The goal is the biaxial strain in the (001) plane at which TiNbN2 (P4/mmm) has a mean nearest-neighbour distance of 2.149 Å, to within 0.002 Å. Each run uses WC in SIESTA. Only -2.4, -1.6, -0.8 and 0 % are open to calculation.

A first calculation at -1.6 % gives 2.130 Å. Current value: too low. Because stretching a crystal usually moves its atoms apart, we move to 0 %. Result: 2.155 Å.

Of the runs at -1.6 % and 0 %, one is above the target and one below. The next run, at -0.8 %, between the two, gives 2.148 Å. That is within the tolerance, so no further run is needed. Total: three runs. The exact value 2.149 Å would fall at roughly -0.686 %, by interpolation between runs.